# A step-by-step search among crystals of space group P-6 for a target Young's modulus

The target is a Young's modulus of 127 GPa, with a tolerance of 10 GPa. There are 10 crystals of space group P-6 to choose from. We calculate them one at a time, with PBEsol in VASP 6.6.1.

Before we start, let us look at what is known. Earlier calculations provide the mean nearest-neighbour distance of each candidate. The table lists them.

```
candidate	mean nearest-neighbour distance (Å)
La2Br3Cl3	2.980
Ca3Ag3SbP2	2.773
Ta2WN3	2.067
La2Br3F3	2.697
La2I3Br3	3.164
Pd6SiGe2	2.479
LaYCl6	2.834
BaSr2Cl6	3.014
Ta2VN3	2.046
Mg4AsBr4Cl	2.578
```

For crystals of space group P-6, a larger mean nearest-neighbour distance mostly goes with a lower Young's modulus. Earlier results show this. It helps us pick the next candidate.

Let us begin with Ta2VN3. Its Young's modulus is 447 GPa. This result is too high. So we pick a crystal with a larger mean nearest-neighbour distance. We choose LaYCl6, whose mean nearest-neighbour distance is 2.834 Å. It gives 52 GPa. A linear estimate from the last two results places the target near a mean nearest-neighbour distance of 2.684 Å. The closest remaining candidate is La2Br3F3, at 2.697 Å, giving 39 GPa. This step did not help. The result for La2Br3F3 went the wrong way. The mean nearest-neighbour distance is only a rough guide. So we keep searching. A smaller mean nearest-neighbour distance should raise the result, so we calculate Pd6SiGe2, with 2.479 Å, and find 131 GPa. This crystal fits. The search is over.